For ScAlN2 (P4/nmm), the biaxial strain in the (001) plane giving a Young's modulus of 415 GPa within 3 GPa is sought through PBEsol calculations in Quantum ESPRESSO. We considered exclusively the values 0, +0.8, +1.6 and +2.4 %.

A first calculation at +0.8 % returns 397 GPa. This is too low, and one run does not indicate the direction, so a second run at +1.6 % follows. It gives 380 GPa. The linear estimate from the last two runs is about -0.05 %. At 0 %, nearest to it, the result is 413 GPa. Agreement with the target of 415 GPa is within the tolerance, which concludes the search after three runs.

Below, the runs appear in the order in which they were made.

\begin{tabular}{lr}
\hline
strain (\%) & Young's modulus (GPa) \\
\hline
0.8 & 397 \\
1.6 & 380 \\
0 & 413 \\
\hline
\end{tabular}